Here, 8 crystals of space group I4/mcm are candidates. One of them should have a minimum direct gap of 3.4 eV, within 0.1 eV. The candidates are calculated one by one with LDA, using CP2K 2026.2. The formation energy of each candidate is known from earlier calculations. The values are listed below.

```
candidate,formation energy (eV/atom)
LaAlO3,-3.661
ScAlO3,-3.488
CsInSe2,-0.921
YAlO3,-3.691
KInSe2,-0.920
AlBiO3,-2.268
AlGaO3,-2.325
AlInO3,-2.427
```

For crystals of space group I4/mcm, earlier results indicate that a higher formation energy mostly goes with a smaller minimum direct gap. The candidates are chosen with this in mind. First, YAlO3 is calculated. The result is 3.6 eV. This is too high. So a crystal with a higher formation energy is taken next: ScAlO3, with −3.488 eV/atom. It gives 2.7 eV. The last two results are joined by a straight line. It meets the target near a formation energy of −3.646 eV/atom. So LaAlO3 is taken, at −3.661 eV/atom, and gives 3.4 eV. This crystal is accordingly the one looked for, and no further crystals are examined.